We look among 11 crystals of space group R3 for one whose minimum direct gap equals 2.3 eV to within 0.1 eV. Each candidate in turn receives a PBEsol calculation in FLEUR. We take the crystal structures from relaxations carried out beforehand with r2SCAN. The table below gives the known mean atomic mass of each candidate.

| candidate | mean atomic mass (u) |
|---|---|
| ZnCdSn2O6 | 51.1 |
| Sc2AlInO6 | 32.8 |
| Ag3SBr | 87.1 |
| LaYAl2O6 | 37.8 |
| AlGa2N3 | 34.7 |
| ScIn3O6 | 48.5 |
| Li2ZrTeO6 | 32.9 |
| Sc3GaO6 | 30.1 |
| GaIn3S6 | 60.7 |
| YSc2InO6 | 39.0 |
| LuYAl2O6 | 41.4 |

The choice of the next candidate follows a trend seen in earlier results for crystals of space group R3: a higher mean atomic mass mostly comes with a smaller minimum direct gap.

For ZnCdSn2O6, our first candidate, the calculation yields 1.3 eV. This result is too low, so we turn to a crystal with a lower mean atomic mass: YSc2InO6, whose mean atomic mass is 39.0 u. It gives 3.6 eV. A linear estimate from the last two results places the target near a mean atomic mass of 45.8 u. We take ScIn3O6, the closest of those left at 48.5 u, and obtain 2.3 eV. This is the crystal the search looks for, and the search ends after three runs.